### Which pressure gives LiInO (P4_222) the density we want

Using PBE in VASP, we look for the pressure at which LiInO (P4_222) reaches a density of 4.956 g/cm³, allowing 0.030 g/cm³ either way. The available settings are 0, 2, 4, 6 and 8 GPa, and no others can be run.

Our first run is at 0 GPa, with a result of 4.408 g/cm³. The value so far is too low. Since pressure raises the density, the next setting to try is 4 GPa, and it gives 4.744 g/cm³.

Drawing a straight line through the last two results puts the target near 6.5 GPa. We run the closest setting, 6 GPa, and get 4.887 g/cm³. Going further in the same direction, the run at 8 GPa gives 5.019 g/cm³. Neither 6 GPa nor 8 GPa gets within the tolerance, even though the target of 4.956 g/cm³ lies between their results and no other setting sits between them. 8 GPa comes closest with 5.019 g/cm³. Drawing a straight line between the two results gives about 7.0 GPa for the target.